**Matching the transverse speed of sound to a target across crystals of space group P-4m2 that contain antimony**

One of 13 crystals of space group P-4m2 that contain antimony is wanted whose transverse speed of sound is 2.455 km/s within 0.050 km/s. The transverse speed of sound comes from PBEsol runs in VASP, one crystal per run. For every candidate, the mean nearest-neighbour distance is already available from previous calculations and is listed below.

| candidate | mean nearest-neighbour distance (Å) |
|---|---|
| In4Sb3As | 2.76 |
| LiIn3Sb2Te2 | 2.78 |
| In4Sb3N | 2.61 |
| Al4Sb3As | 2.60 |
| Ga3InSb4 | 2.68 |
| Sc2NiPdSb2 | 2.65 |
| Mg2NiAgSb2 | 2.65 |
| AlInSbP | 2.54 |
| GaAlSb2 | 2.66 |
| In3AuSb2Te2 | 2.77 |
| Li2Zn2SbP | 2.54 |
| B2SbP | 2.07 |
| Mg2Ag2SbAs | 2.73 |

In earlier results for crystals of space group P-4m2 that contain antimony, mean nearest-neighbour distances and transverse speeds of sound mostly move in opposite directions: a larger mean nearest-neighbour distance, a lower transverse speed of sound. The selection follows this trend.

AlInSbP comes first and gives 2.556 km/s. Above the target. Next is Al4Sb3As, whose mean nearest-neighbour distance is larger at 2.60 Å, with a result of 2.728 km/s. Against the rule of thumb, the value for Al4Sb3As is further from the target. The mean nearest-neighbour distance is clearly not the whole story. Since that is too high, GaAlSb2, with a larger mean nearest-neighbour distance of 2.66 Å, is next. Result: 2.479 km/s. This crystal is the one sought, and the search ends here.